The aim here is a shortest interatomic distance of 2.182 Å for HfN (rock salt), to within 0.005 Å, by adjusting the isotropic strain. Each trial is a calculation with PBEsol in the unnamed code. The calculations can only be carried out at a fixed set of settings, namely -3, -2.5, -1.5, -1, -0.5, 0, +0.5, +1, +2, +2.5 and +3 %.

The first run, at +2.5 %, gives 2.307 Å. The value so far is too high. Since stretching the lattice lengthens the bonds, the next setting to try is 0 %, on the side this points to. It gives 2.251 Å. A straight line through the last two runs reaches the target at about −3.08 %. The nearest available setting is −3 %, which gives 2.183 Å. The search ends at −3 %, where the result of 2.183 Å meets the target, after three runs.